## Finding the pressure for a target Fermi velocity in AlRu (CsCl type)

At which pressure does the Fermi velocity of AlRu (CsCl type) come to 5.828 ×10⁵ m/s, within 0.009 ×10⁵ m/s? This is answered with calculations in VASP, using r2SCAN. The available settings are limited to 0, 2, 4 and 6 GPa.

At 0 GPa, the first run gives 5.770 ×10⁵ m/s.

The first run was made at a setting at one end of the range, and its value was too low, so only settings on one side remain. The next run therefore uses 2 GPa, which gives 5.829 ×10⁵ m/s.

This value is close enough to 5.828 ×10⁵ m/s. The search ends after two runs.

If we interpolate between the runs, exactly 5.828 ×10⁵ m/s corresponds to about 1.97 GPa.